Selecting from crystals of space group P-62m by volume per atom

Among 10 crystals of space group P-62m, a crystal with a volume per atom of 55.033 Å³, within 1.000 Å³, is sought. Candidates are calculated one after another with MACE-MPA-0+D3(BJ), using MACE 0.3.16.

Values of mean atomic mass, already available for each candidate, are as follows.

| candidate | mean atomic mass (u) |
|---|---|
| NaS | 28 |
| BaNaP | 64 |
| NaO | 19 |
| BaI2 | 130 |
| Zn5TeC2 | 60 |
| Cs5SeCl3 | 94 |
| CaAgP | 60 |
| KO | 28 |
| K5SeCl3 | 42 |
| Ca3Ag3As2P | 69 |

Earlier results show a trend for crystals of space group P-62m: those with a higher mean atomic mass mostly have a larger volume per atom. Candidates are chosen with this in mind.

For NaS, the first candidate, the result is 22.002 Å³. This is below the target, so a crystal with a higher mean atomic mass is taken next. The choice is Cs5SeCl3, whose mean atomic mass is 94 u, and it gives 55.151 Å³. This satisfies the tolerance, so the crystal is the one sought. The search required two runs in total.